### Which of the single layers that contain chlorine has the wanted electron affinity

Question: which of these 11 single layers that contain chlorine reaches an electron affinity of 3.7 eV, within 0.1 eV? I answer it by calculating candidates one by one with r2SCAN in VASP. From earlier calculations, the candidates have the following mean nearest-neighbour distances.

```
candidate     mean nearest-neighbour distance (Å)
CrCl3                                      2.3492
BiClO                                      2.5656
Zn3Si2PbCl18                               2.3235
Cd3SiPb2Cl18                               2.4692
CdCl2                                      2.6521
Zn3SiPb2Cl18                               2.3993
Hg3SiPb2Cl18                               2.4751
MnCl2                                      2.5411
CuBrCl                                     2.3233
Cd2Br3Cl                                   2.7419
BiCl3                                      2.7340
```

I choose using a trend from earlier results for single layers that contain chlorine: where the mean nearest-neighbour distance is larger, the electron affinity is mostly smaller. I begin with Cd3SiPb2Cl18 and get an electron affinity of 6.2 eV. The result is above the target. Next I try BiCl3, whose mean nearest-neighbour distance is larger (2.7340 Å), and obtain 4.2 eV. To bring the value down I need a larger mean nearest-neighbour distance, so I calculate Cd2Br3Cl (2.7419 Å) and find 3.7 eV. The result is within the tolerance, so this is the crystal I wanted.